### Which of the crystals that contain calcium reaches the wanted mean nearest-neighbour distance

This workflow searches 13 crystals that contain calcium for one whose mean nearest-neighbour distance equals 2.6949 Å to within 0.0400 Å, calculating candidates one after another with PBE in VASP 6.6.1.

The table below gives the mean atomic mass of each candidate, which is available before the search begins.

| candidate | mean atomic mass (u) |
|---|---|
| CaMgHfGe2 (Cmmm) | 77.63 |
| Ba3SrCa2Mo2O12 (P-4m2) | 48.18 |
| BaCaTiSnO6 (I-4) | 44.00 |
| CaZn4Pd (Cmmm) | 68.00 |
| CaFe4HgO8 (R3m) | 42.29 |
| Ca2PbP2 (P-4m2) | 69.86 |
| BaCa2Sn3O9 (P4/mmm) | 47.84 |
| CaCuTeO (Pmmm) | 61.81 |
| Ca8BiSb3O2 (Amm2) | 66.21 |
| BaCaSb4 (Pm) | 110.74 |
| BaCaTi2O6 (Amm2) | 36.91 |
| Ca2Si (antifluorite) | 36.08 |
| Ca2NbFeO6 (Amm2) | 32.49 |

Since, among crystals that contain calcium, the mean nearest-neighbour distance has mostly been larger where the mean atomic mass is higher, the workflow takes this into account when choosing the next candidate. For Ba3SrCa2Mo2O12, the first crystal calculated, the mean nearest-neighbour distance is 2.1726 Å. The result falls short of the target, so the search moves to CaMgHfGe2, whose mean atomic mass of 77.63 u is higher. It gives 2.7456 Å. A linear estimate based on the last two results points to a mean atomic mass of about 75.02 u, so Ca2PbP2, whose mean atomic mass of 69.86 u is nearest among those left, is calculated next. It gives 2.9581 Å. Contrary to the rule of thumb, Ca2PbP2 lands further from the target, so the mean atomic mass cannot be the only factor. The search goes on. With the last result too high, CaCuTeO is chosen next for its lower mean atomic mass of 61.81 u. Its calculation gives 2.3936 Å. Drawing a straight line through the two most recent results places the target near a mean atomic mass of 66.11 u. The nearest remaining crystal is Ca8BiSb3O2, at 66.21 u, which yields 2.7107 Å. This crystal is therefore the one the search was looking for, and the search ends after five runs.